Among 11 crystals that contain oxygen, we look for one with a minimum direct gap within 0.100 eV of 8.885 eV. Calculations with G0W0@PBE in VASP are run for one candidate at a time. These calculations use structures that had already been relaxed with PBEsol.

The following table gives the known mean atomic mass for each candidate.

```
candidate,structure,mean atomic mass (u)
Sr2AlSbO6,Fm-3m,42
CsInO2,P6_3/mmc,70
CaTiO3,P4mm,27
Tl3SbO3,R3m,112
HfTi2GeO8,Pmm2,40
Zr3HfO8,P-42m,48
AlGaO3,R3c,29
TiGeO4,I-4m2,31
AlBiO3,P4mm,57
Si3CO8,C2,19
MgTiB2O6,R-3,19
```

In crystals that contain oxygen, as earlier results show, the minimum direct gap is mostly smaller where the mean atomic mass is higher. This points to which candidate to take.

First, CaTiO3 is calculated. The result is 4.635 eV.

This is too low, so the next candidate should have a lower mean atomic mass: Si3CO8, with 19 u. It gives 8.926 eV.

No further crystals need to be checked, since this one is within the tolerance of the target.